### Finding the strain along [001] under uniaxial stress at which TaNb3O8 (Cmmm) has the desired uniaxial stress

At what strain along [001] under uniaxial stress does the uniaxial stress of TaNb3O8 (Cmmm) reach 2.22 GPa, within 0.20 GPa? This is determined by calculations with PBEsol in the unnamed plane-wave code. Only the settings -1, -0.5, +0.5 and +1 % are available for runs.

The initial run at +0.5 % gives a value of 1.15 GPa. The value obtained is too low. Physically, more stretching needs more tensile stress. The search accordingly proceeds to +1 %, with a result of 2.20 GPa. This value meets the tolerance, and no further runs are needed.